## Looking through crystals that contain zirconium for the right formation energy

Which of these 10 crystals that contain zirconium has a formation energy of -1.04 eV/atom, within 0.03 eV/atom? I calculated the formation energy one candidate at a time with PBE+D3(BJ) in GPAW.

Here is the known mean atomic mass for every candidate:

```
candidate           mean atomic mass (u)
Zr3TiSe7S (P3m1)                      76
Zr4HfTa3S16 (P3m1)                    67
ZrHf2TiS8 (P2/m)                      63
ZrSeS (P6_3mc)                        67
Zr2Hf3S10 (C2/m)                      69
ZrWTeS3 (P-6m2)                       83
ZrHfCl8 (P-1)                         55
Zr2TiMoSe8 (P2/m)                     80
Zr2Sn3Se5S5 (P3m1)                    73
ZrHfTaS6 (Cm)                         71
```

Past results on crystals that contain zirconium point one way. A higher mean atomic mass usually comes with a higher formation energy, and that helps decide what to try.

1. Starting with Zr3TiSe7S, the calculated formation energy is -1.32 eV/atom.
2. That's too low, so next is a crystal with a higher mean atomic mass: ZrWTeS3, at 83 u. It gives -0.93 eV/atom.
3. A linear estimate from the two most recent results suggests a mean atomic mass of approximately 81 u. The nearest remaining candidate is Zr2TiMoSe8, with 80 u, which yields -1.02 eV/atom.

So this crystal is the one, and no further candidates need checking.